Target: a mean nearest-neighbour distance of 2.244 Å, within 0.030 Å, among 12 crystals of four elements. Candidates are computed in turn with PET-OMAD-S in UPET 0.3.1.

Each candidate's mean atomic mass is known beforehand and listed below.

```
candidate          mean atomic mass (u)
YSc2InN4 (I-4m2)                  43.71
AlGa4InN6 (Cm)                    42.06
Al2GaIn3P6 (P3m1)                 54.50
CuAgAuSn (P3m1)                  121.77
Nb4AlRuC2 (P-3m1)                 65.46
AlGa4InSb6 (P3m1)                 95.94
MgHgPtSi (P6_3mc)                112.02
AlGaIn2P4 (R3m)                   56.28
CdCu2SnSe4 (Aem2)                 84.26
Ti2Nb2CN3 (Pmmm)                  41.95
TaSi3Ge3C (P3m1)                  61.89
Y2Al2GaN5 (R3m)                   37.15
```

Since a higher mean atomic mass has mostly meant a larger mean nearest-neighbour distance for crystals of four elements in earlier results, the next candidate is picked by its mean atomic mass.

First candidate: CuAgAuSn, with a mean nearest-neighbour distance of 2.590 Å. To come down, the next choice is CdCu2SnSe4, whose mean atomic mass of 84.26 u is lower. It gives 2.423 Å. From the last two results, a straight line points to a mean atomic mass near 44.05 u. YSc2InN4 is nearest among those left, with 43.71 u, and gives 2.235 Å. This crystal is the one the search was looking for.